Here the question is which of 12 crystals that contain carbon reaches a shear modulus of 159 GPa, within 5 GPa. We answer it by calculating one candidate after another with PET-OMat-S in UPET.

Earlier calculations give the volume per atom of each candidate, as the table below lists.

| candidate | volume per atom (Å³) |
|---|---|
| Pd4C (Pm-3m) | 14.02 |
| ScWC2 (P6_3/mmc) | 11.19 |
| ZrHf4C2N3 (Imm2) | 12.12 |
| Ti7C3N4 (I4mm) | 9.86 |
| TaW2C3 (P-6m2) | 10.88 |
| MoCS (Cmc2_1) | 11.84 |
| Zr3Hf3C2N2 (Pm) | 14.80 |
| V3MoC2 (P-3m1) | 11.36 |
| ZrSiC2 (R3m) | 13.56 |
| VSiC2 (R3m) | 11.07 |
| Sc3CoB2C2 (Imm2) | 11.95 |
| TiTaWC3 (I4mm) | 10.66 |

Among crystals that contain carbon, a larger volume per atom mostly goes with a lower shear modulus, as earlier results show. The search uses this to pick candidates.

For the first candidate, TiTaWC3, the calculation gives 176 GPa. To bring the result down, the next candidate is ScWC2, whose volume per atom of 11.19 Å³ is larger. It gives 157 GPa. This meets the target of 159 GPa, so this crystal is the one sought.